Question: at which biaxial strain in the (001) plane does the strain normal to the plane of NiWO4 (P2/c) come to -0.7 %, within 0.1 %? I answer it with PET-OMat-S calculations in UPET. I have no settings other than -1.5, -0.75, +0.75 and +1.5 % to work with.

First run, at -0.75 %: 0.5 %.

So far the result is too high. I know that a crystal that is stretched in a plane usually gets thinner across it. That points to +0.75 %, and there I got -0.5 %.

The last step went the right way, only not far enough. At +1.5 % the result is -1.0 %.

I found no setting within the tolerance. Between the neighbours +0.75 % and +1.5 % the result passes -0.7 %, at about +1.05 % if I draw a straight line. The nearer of the two is +0.75 %, with -0.5 %.